This search runs through 12 crystals of space group R-3m one by one. It stops at an elastic constant C13 of 92.24 GPa, within 2.00 GPa. All calculations use PBEsol in SIESTA 5.4.2.

Earlier calculations give the mean nearest-neighbour distance of each candidate:

| candidate | mean nearest-neighbour distance (Å) |
|---|---|
| Cu2BrCl | 2.552 |
| YCuO2 | 1.931 |
| Ca2PBr | 2.892 |
| BP | 1.875 |
| CaLi4CdSn2 | 2.824 |
| AlP | 2.313 |
| Li2Zn4PdPt | 2.568 |
| InP | 2.402 |
| NaAsSe2 | 2.787 |
| GaP | 2.303 |
| Lu2C | 2.383 |
| LiSbTe2 | 3.012 |

Among crystals of space group R-3m, a larger mean nearest-neighbour distance mostly goes with a lower elastic constant C13. Earlier results show this. The choice of candidate follows it.

Candidate one is LiSbTe2. Result: 25.62 GPa.

Too low. YCuO2, with a smaller mean nearest-neighbour distance of 1.931 Å, comes next. It yields 91.43 GPa.

This is the crystal sought. The search ends after two runs.